We want the biaxial strain in the (010) plane at which Sn3Sb2Te6 (C2/m) has a volume per atom of 32.5 Å³. A deviation of up to 0.1 Å³ is acceptable. The calculations use PBEsol in Quantum ESPRESSO. Runs are available only at 0, +0.5, +1 and +1.5 %.

The starting point is +0.5 %. There the value is 31.9 Å³. At this point the value is too low. A known fact helps here: stretching a crystal usually gives it more volume. It points the search toward +1.5 %. The value for +1.5 % is 32.5 Å³. That result is close enough to the target of 32.5 Å³. The search stops here.